This section records a search for the biaxial strain in the (001) plane that brings the minimum direct gap of NaLiCl2 (P4/mmm) to 5.587 eV, with a tolerance of 0.010 eV. All runs use PBE in VASP. Calculations are available only at the following settings: -4.5, -3, -1.5 and 0 %.

The search begins at 0 %, which gives 5.429 eV. With the first value too low at an end of the available range, all remaining settings lie on one side of it. Next comes -1.5 %, at which the result is 5.507 eV. On a straight line through the two latest runs, the target falls at about -3.0 %. At -3 %, the nearest setting, the value is 5.587 eV. This value is acceptable, being within the tolerance, and the search concludes with three runs in all.

All of the runs mentioned so far are collected below, in the sequence in which they were made.

| strain (%) | minimum direct gap (eV) |
|---|---|
| 0 | 5.429 |
| -1.5 | 5.507 |
| -3 | 5.587 |